Our task concerns Ga4SbAs2P (P-42m). We look for the biaxial strain in the (001) plane at which its mean nearest-neighbour distance is 2.4916 Å, within 0.0010 Å. The calculations use PBE and run in SIESTA. Keep in mind that only a few settings are available. They are 0, +1, +2 and +3 %.

At +2 %, the first calculation yields 2.5108 Å.

The current value is too high. Here the physics helps, since stretching a crystal usually moves its atoms apart. The next setting is therefore 0 %. It gives 2.4920 Å.

That is what we wanted. The target of 2.4916 Å is reached within the tolerance, and the search ends after two runs.